### Finding the pressure at which ZrMn4Al8 (I4/mmm) reaches a given volume per atom

At which pressure does the volume per atom of ZrMn4Al8 (I4/mmm) reach 13.445 Å³, within 0.030 Å³? Calculations with vdW-DF-cx in SIESTA answer this. We can run at 0, 2, 4, 6 and 8 GPa and at no other setting.

First result: 14.095 Å³, at 0 GPa. The current value is too high. Pressure lowers the volume per atom, so 4 GPa is the next choice, and it gives 13.739 Å³. A straight line through the last two runs reaches the target near 7.3 GPa. The nearest available setting, 8 GPa, gives 13.428 Å³. That is within tolerance, so no further run is needed. The search took three runs.